**What strain along [001] under uniaxial stress gives ScTa2AlO8 (P2) the band gap we want?**

The question here is which strain along [001] under uniaxial stress brings the band gap of ScTa2AlO8 (P2) to 3.46 eV, within 0.01 eV. We answer it with PBEsol calculations in GPAW. The choice is limited to the settings that can actually be calculated, namely 0, +1, +2 and +3 %.

The search opens at 0 %, with a result of 3.52 eV. The opening run sat at one end of the range of settings, and its value was too high. With only one direction left to explore, we move to +1 %, which produces 3.46 eV. That is within the tolerance, so the search ends here after two runs.